The task: find one of 11 crystals of space group C2/m whose volume per atom is 25.14 Å³, within 0.60 Å³. We calculate candidates one by one with PBE in GPAW 26.7.0. For all candidates the mean atomic mass is known in advance. Here it is:

| candidate | mean atomic mass (u) |
|---|---|
| Na4PtRuSb4 | 87.52 |
| MnNi2Pt | 91.85 |
| Ge3Sn2 | 91.06 |
| Ti2SiTe6 | 98.82 |
| CoCu2Ag | 73.47 |
| CrWB8 | 32.23 |
| BaSrAl8 | 44.08 |
| CoRh | 80.92 |
| Ge4Sn3Se7 | 85.67 |
| VWSi4 | 57.85 |
| As2Te3 | 106.53 |

The choice follows a trend from earlier results for crystals of space group C2/m: a higher mean atomic mass mostly comes with a larger volume per atom.

Ti2SiTe6 goes first. It gives 28.21 Å³. We need a lower value, so we move to a lower mean atomic mass. Ge3Sn2 has 91.06 u and gives 28.65 Å³. The result for Ge3Sn2 moves away from the target. This goes against the rule of thumb. So the mean atomic mass is not all that counts. The search goes on. We need a lower value, so we move to a lower mean atomic mass. CoRh has 80.92 u and gives 12.77 Å³. The last two results give a linear estimate: a mean atomic mass of about 88.82 u. We take Na4PtRuSb4, at 87.52 u, as the nearest remaining candidate. It gives 25.84 Å³. A straight line through the two latest results points to a mean atomic mass near 87.17 u. The remaining candidate closest to this is Ge4Sn3Se7 (85.67 u). The calculation yields 24.80 Å³. This is within the tolerance of the target, and the search stops after five runs.